## Band gap of Nb2O5 (Cmmm) as a function of strain along [100] under uniaxial stress

For Nb2O5 (Cmmm), which strain along [100] under uniaxial stress gives a band gap of 3.398 eV within 0.007 eV? Calculations with HSE06@PBE in GPAW decide. The crystal structures were relaxed beforehand with PBE. The admissible settings are -2.4, -1.2, 0, +1.2 and +2.4 %, and no others.

Run 1 (-2.4 %): 3.466 eV. Since the first run already sat at an end of the range and came out too high, every remaining candidate lies on one side of it. Next: 0 %. Result: 3.401 eV. That meets the target: 0 %, with 3.401 eV, after two runs.